I search 12 crystals that contain antimony for an effective hole mass of 0.12 mₑ, within 0.03 mₑ, calculating each candidate in turn with PBEsol in VASP 6.6.1. I list below the known minimum direct gap of the candidates, as obtained in earlier calculations.

```
candidate,structure,minimum direct gap (eV)
Al3GaInSb5,Imm2,0.6
Li3SbO4,Pmn2_1,2.7
KLi2Sb,Heusler,1.7
Al2SbAs,C222,1.0
Ca4SbPO,I4mm,1.2
Ba2BiSbO6,C2/m,2.7
BaCa2Sb2,P-3m1,1.4
B4SbP3,P-43m,0.8
Al6SbAs5,Cm,1.0
ScSbSe3,R3m,0.8
Al4Sb3As,Cm,0.8
Al2InSb2As,Cm,0.5
```

The choice follows what earlier results show for crystals that contain antimony, namely that the effective hole mass tends to rise with the minimum direct gap. The search begins with Al2SbAs. Its effective hole mass is 0.20 mₑ. That is too high, so I take a crystal with a smaller minimum direct gap next: B4SbP3, whose minimum direct gap is 0.8 eV. It gives 0.30 mₑ. The rule of thumb fails for B4SbP3: its result is further from the target. So the minimum direct gap does not settle it, and I keep searching. To bring the value down, Al2InSb2As is chosen (minimum direct gap 0.5 eV, smaller). Result: 0.12 mₑ. The result lies within the tolerance, so this crystal is the one sought.